Finding the pressure that gives RuAs2 (Pnnm) a wanted volume per atom

The question is which pressure gives RuAs2 (Pnnm) a volume per atom of 16.553 Å³, allowing a deviation of 0.060 Å³. I answer it with VASP, at the PBEsol level. I can only run calculations at the following settings: 0, 4, 8 and 16 GPa.

At 16 GPa the result is 15.310 Å³. The value so far is too low. Since pressure lowers the volume per atom, I move to 4 GPa, which gives 16.201 Å³. Drawing a straight line through the two latest results, I expect the target at roughly −0.7 GPa. The nearest setting I can use is 0 GPa. It gives 16.572 Å³. With this value inside the tolerance, the search is complete after three runs.